For AlInAs2 (P-4m2), we look for the biaxial strain in the (001) plane that brings the longitudinal speed of sound to 4.77 km/s, to within 0.01 km/s, using PBEsol calculations in Quantum ESPRESSO. Runs can be done only at -1, 0, +1 and +2 %, and at no other settings.

We start at 0 %, which gives 4.72 km/s. That is below the target, and a single run does not show which way to move, so a second run is made at +2 %. It gives 4.64 km/s. A linear estimate from the last two runs points to about -1.2 %. The closest setting we can use is -1 %, and it gives 4.77 km/s. Close enough to 4.77 km/s, so no further runs are needed.